This section concerns the share of Zr replaced by Al needed for the Grüneisen parameter of Zr (fcc) to reach 1.31, within a tolerance of 0.05. I ran PBEsol calculations in VASP at successive settings. Calculations can be carried out only at the following settings: 0, 25, 50, 75 and 100 %.

I began at 50 % and obtained 1.48. The result is too high, but one point cannot show the direction of change, so I added a run at 0 %. This gave 1.09.

The last two runs, joined by a straight line, point to about 28 %. At 25 %, the closest available setting, I obtained 1.34. With this value inside the tolerance, I stopped the search after three runs in total.